## Selecting from crystals that contain gallium by formation energy

The task is to find which of 14 crystals that contain gallium has a formation energy of -2.156 eV/atom, within 0.070 eV/atom. The formation energy is calculated for one candidate at a time, with r2SCAN+D4 in the unnamed plane-wave code. The volume per atom of each candidate is known from earlier calculations. The table lists these values.

| candidate | structure | volume per atom (Å³) |
|---|---|---|
| AlGa4InP6 | R3 | 20.920 |
| Ga3Tl3TeSe5 | Cm | 28.878 |
| Ga4Se3S | P3m1 | 23.850 |
| AlGa3As2P2 | P-1 | 21.604 |
| GaIn3As4 | Pmm2 | 26.672 |
| Ga3InSe4 | P2_1/m | 25.947 |
| Ga5SbAsP3 | R3m | 22.081 |
| Ga2O3 | R-3c | 9.563 |
| GaCuO2 | R-3m | 10.782 |
| AlGa4InAs6 | R3 | 23.381 |
| Zn2AlGa2InO8 | C2/m | 10.591 |
| GaAlP2 | I-42d | 20.207 |
| Ga2In2Se3S | P3m1 | 26.310 |
| AlGaO3 | R32 | 8.998 |

Among crystals that contain gallium, a larger volume per atom mostly goes with a higher formation energy. The search uses this to pick candidates.

Candidate 1 is Ga3InSe4, with a formation energy of -0.661 eV/atom. Too high a value calls for a smaller volume per atom. The next candidate is GaCuO2, at 10.782 Å³. The result is -1.543 eV/atom. This is above the target. The next crystal is AlGaO3, whose volume per atom of 8.998 Å³ is smaller. It gives -2.736 eV/atom. The straight line through the last two results points to a volume per atom of about 9.865 Å³. The next candidate is Ga2O3, at 9.563 Å³. Its value is -2.130 eV/atom. The target of -2.156 eV/atom is reached within the tolerance. This crystal is the answer, found after four runs.